Using Tersoff in LAMMPS 22 Jul 2025, we look for the strain along [0001] under uniaxial stress at which Si3C (R3m) has a mean nearest-neighbour distance of 2.000 Å, give or take 0.001 Å. Runs are limited to -3, -2, -1 and 0 %, and no other setting can be chosen.

A first run at −3 % yields 1.993 Å. The current value is too low. Since stretching a crystal usually moves its atoms apart, the next setting has to lie on the side that corrects this, which is −2 %. It gives 1.996 Å.

Drawing a straight line through the last two results, we expect the target near −0.7 %. We run the closest available setting, −1 %, and get 2.000 Å. Since this is close enough to 2.000 Å, within the tolerance, no further runs are needed. The search took three runs in total.